Among 16 films with (010) faces that contain nitrogen, a crystal with an ionisation energy of 2.9 eV, within 0.1 eV, is sought. Each ionisation energy comes from a PBEsol calculation in the unnamed plane-wave code, done one candidate after another.

The table below lists the band gap of each candidate, taken from earlier calculations.

| candidate | crystal structure | film | band gap (eV) |
|---|---|---|---|
| Si6Sb2N4O3(010) | – | 8 Å, Sb at the surface | 1.351 |
| CsCN(010) | Amm2 | 14.4 Å | 4.169 |
| KCSN(010) | Pbcm | 6.6 Å | 4.332 |
| Y2ScInN4(010) | C2/m | 6.7 Å | 0.880 |
| YCN(010) | C2/m | 7.4 Å | 0.158 |
| SrTaNO2(010) | Pmc2_1 | 11.5 Å | 1.856 |
| ScAlIn2N4(010) | Cm | 6.8 Å | 1.401 |
| Sc4AlN5(010) | Immm | 4.4 Å | 0.726 |
| Sc4AlInN6(010) | C2/m | 9.4 Å | 0.957 |
| Al2In2PN3(010) | Cm | 7.0 Å | 1.068 |
| Ba2ZnAsN(010) | P2_1/m | 8.3 Å | 0.787 |
| ZnCd3Ge4N8(010) | – | 14 Å, Zn at the surface | 1.050 |
| TiSiN2O(010) | Cc | 11.6 Å | 1.879 |
| Si6P2N4O3(010) | – | 8 Å, P at the surface | 1.402 |
| Mg2TaN3(010) | C2/m | 13.9 Å | 0.255 |
| Si2N2O(010) | Cmc2_1 | 5.5 Å | 2.642 |

Among films with (010) faces that contain nitrogen, a larger band gap has mostly gone with a higher ionisation energy in earlier results. The search uses this as a guide. The first candidate is Al2In2PN3(010), with an ionisation energy of 5.5 eV. Since the result is too high, YCN(010) is chosen for its smaller band gap (0.158 eV). It gives 2.9 eV. This matches the target of 2.9 eV within the tolerance, and after two runs the crystal sought has been found.